Problem: from 10 crystals of three elements, find a crystal with an effective electron mass of 0.09 mₑ (tolerance 0.01 mₑ). The effective electron mass is computed with PBE+D3(BJ) in SIESTA 5.4.2 for one candidate at a time.

Values of minimum direct gap, known from earlier calculations, are as follows for each candidate.

```
candidate        minimum direct gap (eV)
SnSeS (Cm)                          0.69
Zn3CdO4 (P-43m)                     0.48
Ca2BeF6 (Immm)                      6.20
NaAgO (I4/mmm)                      1.40
Ca2MgF6 (Immm)                      6.77
Sn3Se2S4 (Cm)                       1.09
Mg4CdSe5 (R3m)                      1.82
Mg7ZnO8 (P2/m)                      3.77
Mg4CdS5 (R3m)                       2.44
Al2CS (P3m1)                        2.29
```

Earlier results for crystals of three elements show that those with a larger minimum direct gap mostly have a larger effective electron mass. This guides the choice of candidates.

The first candidate is Mg4CdS5. Its effective electron mass comes out as 0.24 mₑ.

This is too high, so a crystal with a smaller minimum direct gap is taken next: Zn3CdO4, with 0.48 eV. It gives 0.09 mₑ.

The search ends here after two runs: this crystal meets the target.